**Finding the biaxial strain in the (110) plane that gives Be2C (antifluorite) the wanted minimum direct gap**

This page tracks a search: what biaxial strain in the (110) plane brings the minimum direct gap of Be2C (antifluorite) to 4.90 eV, to within 0.03 eV? The calculations use HSE06@PBE in GPAW 26.7.0. We relax the crystal structures with PBEsol before these calculations. We pick the answer from 0, +0.8, +1.6 and +2.4 %, because those are the only settings we can run.

We begin with 0 %, which gives 5.09 eV. We begin at the edge of the range and get a value that is too high. This leaves one direction open, so we continue with +1.6 % and obtain 4.72 eV. From the last two runs, a linear estimate gives about +0.82 %. The nearest setting we can use is +0.8 %, and it gives 4.90 eV. This lies within the tolerance, so the search stops here after three runs.

The following table collects the runs described above in the order in which they were carried out.

```
strain (%),minimum direct gap (eV)
0,5.09
1.6,4.72
0.8,4.90
```